In this part I wanted to find out at which biaxial strain in the (001) plane the strain normal to the plane of Sr2NbRuO6 (C2/m) reaches 1.7 %, within 0.2 %. To answer this I ran calculations with MACE-MPA-0 in MACE. The settings available to me were -1.6, -0.8, +0.8 and +1.6 %, and no others.

At +1.6 %, where I began, the value came out as -1.6 %. Because a crystal that is stretched in a plane usually gets thinner across it, and my value was too low, I tried +0.8 % next and obtained -0.8 %.

From a linear estimate based on the last two runs, the target should be at about -1.70 %. I ran the closest available setting, -1.6 %, and got 1.7 %. The result is within the tolerance, which ended the search after three runs.